Using PBEsol in VASP, the mean nearest-neighbour distance of Si2GeSn3N8 (Pm) is calculated at several values of the share of Sn replaced by Zr until it comes to 1.8473 Å, within 0.0004 Å. The calculations are limited to 0, 33.3, 66.7 and 100 %, and no other settings are possible.

The first run, at 100 %, gives 1.8520 Å.

First run: extreme setting, value too high. Only the settings on one side remain, so 33.3 % comes next. Result: 1.8473 Å. The result falls within the tolerance. No further runs are needed.